Finding the share of Ga replaced by Al that gives GaAs (zinc blende) a chosen lattice parameter a

We want to know at which share of Ga replaced by Al the lattice parameter a of GaAs (zinc blende) reaches 5.740 Å, within 0.001 Å. We answer this with PBE calculations in VASP. Runs are available at 0, 25, 50 and 75 % and at no other settings.

A first calculation at 75 % returns 5.737 Å. With the starting setting at the edge of what is available and its result below the target, the search can only proceed in one direction. It moves to 25 %, where the calculation returns 5.744 Å. The linear estimate from the last two runs is about 54 %. The nearest setting we can use is 50 %, and it gives 5.740 Å. This is within the tolerance, so the search is complete.